**The pressure that brings Sr2HfRuO6 (P4/mmm) to the wanted volume per atom**

You want to know what pressure brings the volume per atom of Sr2HfRuO6 (P4/mmm) to 13.27 Å³, give or take 0.04 Å³. I find out with SevenNet-0 in SevenNet 0.13.0. I can run the calculations at 0, 2.5, 5 and 10 GPa and at no other settings.

The first result, at 0 GPa, is 13.45 Å³. So far the value comes out too high. I choose 2.5 GPa next because pressure lowers the volume per atom, and it gives 13.24 Å³. It falls within the tolerance, which ends the search after two runs.